Density of BaTiAg2Se4 (I222) as a function of biaxial strain in the (010) plane

The aim is to set the biaxial strain in the (010) plane so that BaTiAg2Se4 (I222) reaches a density of 5.829 g/cm³, to within 0.006 g/cm³. Calculations with PBEsol in GPAW are used for this. Only a fixed set of settings is allowed: -3, -2, -1 and 0 %.

We start at -1 %. The result is 5.788 g/cm³.

So far the value is too low. Since stretching a crystal usually lowers its density, the search moves to -2 %. The result is 5.830 g/cm³.

This meets the target of 5.829 g/cm³. We stop here.